The task is to find which of 16 crystals that contain aluminium has a formation energy of -2.39 eV/atom, within 0.10 eV/atom. We calculate the formation energy for one candidate at a time with PBEsol in Quantum ESPRESSO 7.5. From earlier calculations we already know the mean nearest-neighbour distance of every candidate. The values are collected here:

| candidate | structure | mean nearest-neighbour distance (Å) |
|---|---|---|
| MgHfAl4N6 | Cm | 1.913 |
| LaAlO3 | cubic perovskite | 2.044 |
| AlB2SbP2 | P3m1 | 2.119 |
| Al2InP3 | P3m1 | 2.388 |
| BaAlGaO3F2 | P-62c | 1.944 |
| AlGaP2O8 | C2 | 1.580 |
| Ti2AlTlS6 | Pmm2 | 2.295 |
| AlP | wurtzite | 2.365 |
| ScTiAl2O6 | R3 | 1.908 |
| YSc4Al2N7 | Cm | 2.118 |
| AlInSbP | Pmm2 | 2.520 |
| Al3In5Sb6P2 | Pm | 2.600 |
| Al2Ga | CdI2 type | 2.848 |
| AlIn3Cu4O8 | C2/m | 1.895 |
| AlIn2P2N | Imm2 | 2.272 |
| TiAl2Pt3 | P-3m1 | 2.585 |

We can use a trend from earlier results here. For crystals that contain aluminium, those with a larger mean nearest-neighbour distance mostly also have a higher formation energy.

1. Our first candidate, Ti2AlTlS6, gives a formation energy of -0.89 eV/atom.
2. The value is above the target, so we go to a smaller mean nearest-neighbour distance. AlIn3Cu4O8, with 1.895 Å, gives -1.38 eV/atom.
3. Since the result is too high, the next candidate should have a smaller mean nearest-neighbour distance. We take AlGaP2O8 (1.580 Å) and get -2.44 eV/atom.

Its value is close enough to -2.39 eV/atom, which makes it the crystal we wanted. The search took three runs.